VASP calculations with PBEsol guide the search. The target is a volume per atom of 18.022 Å³ for AlBAs2 (P-4m2), within 0.040 Å³. We vary the biaxial strain in the (001) plane. We can run the calculation only at -1, 0, +1 and +2 %.

The search starts at +1 %, with a result of 18.281 Å³.

Physics points the way here: stretching a crystal usually gives it more volume. With the value too high, we pick 0 %. The result is 18.042 Å³. That is close enough to 18.022 Å³, and we stop here after two runs.